The question is which of 11 crystals of space group Cm has a Young's modulus of 142.2 GPa, within 10.0 GPa. The Young's modulus is calculated for one candidate at a time with MACE-MPA-0 in MACE.

The following table lists the candidates together with their volume per atom, taken from earlier calculations.

| candidate | volume per atom (Å³) |
|---|---|
| TaWCN | 10.62 |
| Al4GaInN6 | 11.62 |
| Ga3BiSbP | 27.21 |
| Ce2CdPt2Pb | 24.74 |
| Y3ScGaInN6 | 13.14 |
| Ga5In3SbAsP6 | 24.40 |
| W2MoSi4Ge2 | 14.06 |
| ScAlGaIn3N6 | 14.07 |
| Co5Ir3Si8 | 12.82 |
| Al4GaAs5 | 23.44 |
| InCd2AgSe4 | 29.77 |

Within crystals of space group Cm, those with a larger volume per atom have in earlier results mostly shown a lower Young's modulus. The next candidate is chosen with this in mind.

For Ga3BiSbP, the first candidate, the calculation gives 64.2 GPa. The value lies below the target. Choosing a smaller volume per atom, the next candidate is Al4GaAs5 at 23.44 Å³, giving 91.6 GPa. Too low a result calls for a smaller volume per atom. The candidate W2MoSi4Ge2, at 14.06 Å³, gives 408.0 GPa. Since the value is too high, the search moves to a larger volume per atom and takes ScAlGaIn3N6 (14.07 Å³), which yields 147.3 GPa. The crystal sought has thereby been found, after four runs in total.